I ran PBE in GPAW to find the pressure at which SrF2 (fluorite) reaches a volume per atom of 14.96 Å³. The tolerance was 0.10 Å³. The runs are limited to 0, 5, 10, 15 and 20 GPa.

At 0 GPa, the first result is 16.79 Å³.

Right now the value is too high. Since pressure lowers the volume per atom, I moved to 10 GPa. The value there is 14.93 Å³.

That result meets the target within the tolerance. No further runs are needed.